# Finding the pressure that gives HfTi2NiSi4 (Pm) a wanted density

At what pressure does HfTi2NiSi4 (Pm) have a density of 6.93 g/cm³, to within 0.04 g/cm³? I find out with calculations in Quantum ESPRESSO, using PBEsol. Calculations can be done at 0, 5, 10, 15 and 20 GPa and at no other settings.

A first calculation at 0 GPa yields 6.25 g/cm³.

I next try 5 GPa, because the current value is too low and pressure raises the density. The run gives 6.50 g/cm³.

A linear estimate from the last two runs puts the target near 13.6 GPa. I run at 15 GPa, the closest available setting, and get 6.93 g/cm³.

This meets the target of 6.93 g/cm³ within the tolerance, so no further run is needed.